Which of these 13 crystals that contain nickel has a longitudinal speed of sound of 6.07 km/s, within 0.08 km/s? The longitudinal speed of sound is calculated with MACE-MPA-0 in MACE 0.3.16, one candidate at a time. Here are the candidates together with their mean nearest-neighbour distance, as found in earlier calculations.

| candidate | structure | mean nearest-neighbour distance (Å) |
|---|---|---|
| In2Ni3Au | I4mm | 2.5591 |
| Co3NiTe4 | P2/m | 2.6269 |
| Ni6Ru2Si3Ge | P3m1 | 2.3950 |
| Ni2TeO6 | P4_2/mnm | 1.9509 |
| TiNiGe | P-62m | 2.4720 |
| ZnNiSeS | Cm | 2.3129 |
| MnFeCoNi2 | Pc | 2.4751 |
| HfTa2NiO8 | P2 | 1.9686 |
| Ni2CuIr | I4/mmm | 2.5565 |
| Y3Al3Ni2Pd | P-6 | 2.7169 |
| Al2Co3Ni2Cu3 | Pm | 2.4735 |
| Al4Ni3Pt | Cmmm | 2.5174 |
| Al3NiRhIr | P3m1 | 2.5516 |

The choice here is guided by earlier results for crystals that contain nickel, where a larger mean nearest-neighbour distance has mostly come with a lower longitudinal speed of sound.

Starting with Ni6Ru2Si3Ge, the calculation gives 5.45 km/s. That is below the target. Next comes ZnNiSeS, with a smaller mean nearest-neighbour distance of 2.3129 Å, and it gives 4.26 km/s. The result for ZnNiSeS moved away from the target, against the rule of thumb, so the mean nearest-neighbour distance is not all that counts. The search goes on. Since the result is below the target, a crystal with a smaller mean nearest-neighbour distance comes next. Ni2TeO6, at 1.9509 Å, gives 6.06 km/s. That matches 6.07 km/s within the tolerance, so this crystal is the one sought, found after three runs.